# Worked example: which of the crystals of space group P3m1 that contain selenium has the wanted formation energy

Our target is a formation energy of −0.590 eV/atom, with a tolerance of 0.020 eV/atom. The candidates are 9 crystals of space group P3m1 that contain selenium. We compute their formation energies one by one with SevenNet-0+D3(BJ) in SevenNet. We already know the mean nearest-neighbour distance for every candidate from earlier calculations. They are collected in the following table.

```
candidate  mean nearest-neighbour distance (Å)
Ga4TeSeS2                                 2.44
Zn4TeSe3                                  2.48
WMoSe2S2                                  2.45
Al4TeSeS2                                 2.43
Al4Te2SeS                                 2.50
Hg4TeSe3                                  2.69
Ga4Te2SeS                                 2.48
Mg4TeSe3                                  2.59
In4Te2SeS                                 2.72
```

For crystals of space group P3m1 that contain selenium, earlier results link the mean nearest-neighbour distance to the formation energy. A larger mean nearest-neighbour distance mostly comes with a higher formation energy. The search follows this trend. A first calculation for Al4Te2SeS yields a formation energy of −0.484 eV/atom. The last result lies above the target. We pick WMoSe2S2, since its mean nearest-neighbour distance of 2.45 Å is smaller. Its result is −0.852 eV/atom. This is too low. So we choose a crystal with a larger mean nearest-neighbour distance: Zn4TeSe3, with 2.48 Å. It gives −0.591 eV/atom. The value matches the target within the tolerance. This crystal is the one sought, found after three runs.